Looking among crystals of space group Pmn2_1 for one with a given minimum optical phonon frequency

Here 14 crystals of space group Pmn2_1 are screened for a minimum optical phonon frequency of 67.1 cm⁻¹, with a tolerance of 3.0 cm⁻¹, by calculating one candidate after the other with PBEsol in VASP 6.6.1. For each candidate, the volume per atom is known from previous calculations and is shown below.

| candidate | volume per atom (Å³) |
|---|---|
| CdSO4 | 12.3 |
| CdTeO4 | 14.7 |
| ScVAlAs | 16.3 |
| GaInS2 | 21.4 |
| TiWN | 11.8 |
| NiRuGe2 | 13.9 |
| GaInTeS | 25.1 |
| Li3TaO4 | 11.1 |
| LiCuBr2 | 23.0 |
| CdSeO4 | 13.6 |
| In2PBr | 26.6 |
| Zn2TeSe | 25.1 |
| OsSnO | 15.5 |
| Cu2AgSn | 15.3 |

Earlier results for crystals of space group Pmn2_1 show that those with a larger volume per atom mostly have a lower minimum optical phonon frequency, which helps guide the choice of the next candidate.

TiWN was calculated first and gives a minimum optical phonon frequency of 133.9 cm⁻¹. Being too high, this calls for a candidate with a volume per atom that is larger. GaInTeS, at 25.1 Å³, gives 41.9 cm⁻¹. A straight line through the last two results puts the target at a volume per atom of about 21.5 Å³. Of the remaining candidates, GaInS2 comes closest at 21.4 Å³, and it gives 49.6 cm⁻¹. Drawing a straight line through the two most recent results suggests a volume per atom near 13.0 Å³, so the next candidate is CdSeO4, with 13.6 Å³, which yields 64.7 cm⁻¹. This crystal fits the requirement, so no further candidates need to be checked.